### Searching tellurium-doped crystals for a target change in volume per atom

Among 10 tellurium-doped crystals, we look for one with a change in volume per atom of 0.376 % ± 0.070 %. Candidates are calculated one by one with PET-OMAD-S in UPET 0.3.1.

Earlier calculations give the distance to the site's neighbours of each candidate:

| candidate | crystal structure | defect | mean distance to neighbours (Å) |
|---|---|---|---|
| Ga3Sb2As | P3m1 | Te-doped, cell of 24 atoms | 2.71 |
| In2SbP | R3m | Te-doped, cell of 28 atoms | 2.86 |
| TiSe | NiAs type | Te-doped, cell of 36 atoms | 2.71 |
| InAgSe2 | R-3m | Te-doped, cell of 52 atoms | 2.90 |
| AlIn4Sb2P3 | R3m | Te-doped, cell of 30 atoms | 2.78 |
| BeGeAs2 | R3m | Te-doped, cell of 28 atoms | 2.63 |
| Al2GaAs2P | Cm | Te-doped, cell of 36 atoms | 2.66 |
| AlInAsP | Pmm2 | Te-doped, cell of 32 atoms | 2.78 |
| Al4Sb3As | P-43m | Te-doped, cell of 32 atoms | 2.73 |
| Al5AsP4 | I-4 | Te-doped, cell of 40 atoms | 2.66 |

Earlier results for tellurium-doped crystals show that those with a larger distance to the site's neighbours mostly have a smaller change in volume per atom. This guides the choice. The search starts with Te-doped Ga3Sb2As, which yields 0.603 %. Since the value exceeds the target, we pick Te-doped AlIn4Sb2P3, with a larger distance to the site's neighbours of 2.78 Å. Its result is 0.405 %. This crystal is the match, and the search concludes.